Searching crystals of space group P4/mmm for a target formation energy

This search covers 15 crystals of space group P4/mmm. The goal is a formation energy of -1.50 eV/atom, within 0.09 eV/atom. Each candidate is calculated in turn with SevenNet-l3i5 in SevenNet.

The mean atomic mass is already known for each candidate. It is listed below.

```
candidate   mean atomic mass (u)
TiNbRu2                    85.73
Na2TaNbO6                  41.58
InAuSe                    130.25
Sr2CaSn3O9                 47.70
Ba2RuSnO6                  59.04
Al5CuWMo                   59.78
CoNiPt6                   161.01
Sr2NbSbO6                  48.59
Sr6GaBiO2                  83.64
DyBi2IO4                   96.42
BaSr2Sn3O9                 54.18
ScAlIn2O6                  39.76
Sr2NbSnO6                  48.29
MgScHC                     20.57
NaYSn2O6                   44.53
```

Earlier results for crystals of space group P4/mmm show a trend. Those with a higher mean atomic mass mostly have a higher formation energy. This trend guides the choice of candidates.

The search starts with Sr2CaSn3O9. The result is -2.14 eV/atom. This is too low. So a crystal with a higher mean atomic mass is next: Sr6GaBiO2, with 83.64 u. It gives -1.44 eV/atom. This crystal meets the target. No further candidates were checked.